The goal is a transverse strain of 0.120 % for Zr3N2O3 (Cmcm), within 0.020 %, by adjusting the strain along [001] under uniaxial stress. The runs below were done with PBEsol in SIESTA. The set of settings is fixed at -1, -0.5, +0.5 and +1 %, and runs outside that set are not possible.

I started at -1 %, which gives 0.240 %.

Here it helps to recall that a crystal that is stretched in one direction usually shrinks across it. The value is currently too high, so the next run uses +0.5 % and gives -0.116 %.

A straight line through the last two runs reaches the target at about -0.49 %. The nearest available setting is -0.5 %, which gives 0.118 %.

That counts as a match for the target, and the search is finished after three runs.